# Search over biaxial strain in its plane for a chosen work function in TaNbPdS6 (single layer)

For TaNbPdS6 (single layer), the biaxial strain in its plane giving a work function of 5.71 eV within 0.01 eV is sought by calculation (PBEsol, GPAW 26.7.0). Only the following settings are open for runs: 0, +1, +2 and +4 %.

Run 1, at +2 %, gives 5.62 eV.
Below target. To find the direction, a second run at +4 %: 5.71 eV.
That meets the target 5.71 eV within tolerance. Search stopped after two runs.